### Screening crystals that contain germanium for a given effective hole mass

The task is to find, among 9 crystals that contain germanium, a crystal with an effective hole mass of 0.407 mₑ, within 0.020 mₑ. We calculate the effective hole mass for one candidate after another, with PBEsol in GPAW 26.7.0. The crystal structures used here had been relaxed beforehand with rev-vdW-DF2.

From earlier calculations, the band gap of each candidate is already known. The values are listed below.

```
candidate          band gap (eV)
GeSnSeS (Pm)               0.697
Ge2SeS (Pmn2_1)            0.720
GeSnS2 (Cc)                0.977
Ge7SnSe6S2 (Pm)            0.561
Ge3SnSe3S (Pm)             0.561
GeBiSbTe4 (R3m)            0.329
Ge3PbSe3S (Pm)             0.582
Ge4SeS3 (Pm)               0.890
GeBi3SbTe7 (P3m1)          0.341
```

For crystals that contain germanium, earlier results suggest a simple trend: the band gap and the effective hole mass tend to rise together, so a larger band gap mostly means a larger effective hole mass. We let this trend guide the search.

Our starting candidate is Ge3SnSe3S. Its effective hole mass turns out to be 0.300 mₑ. The result is below the target. We therefore choose a candidate with a larger band gap, namely GeSnSeS at 0.697 eV, and obtain 0.497 mₑ. A linear estimate gives a band gap of about 0.635 eV. Among the remaining candidates, Ge3PbSe3S comes closest at 0.582 eV. It gives 0.395 mₑ. With this, the target of 0.407 mₑ is met, and the search among the crystals ends.